Target mean nearest-neighbour distance of Ge4SnSe4S (C2/m): search over biaxial strain in the (001) plane

The biaxial strain in the (001) plane at which the mean nearest-neighbour distance of Ge4SnSe4S (C2/m) comes to 2.741 Å, within 0.001 Å, is sought. Calculations were performed with PBEsol in GPAW. No settings other than 0, +0.5, +1 and +1.5 % were considered in the calculations.

A first run is made at 0 %. It gives 2.733 Å. The next run used +1 %, which gave 2.739 Å. This setting was chosen on the side indicated by physics, since stretching a crystal usually moves its atoms apart and the preceding value was too low.

A linear estimate through the last two results gives about +1.33 %. The closest available setting, +1.5 %, is used next and yields 2.741 Å. The target 2.741 Å is thereby reached within the tolerance, and no further runs were made.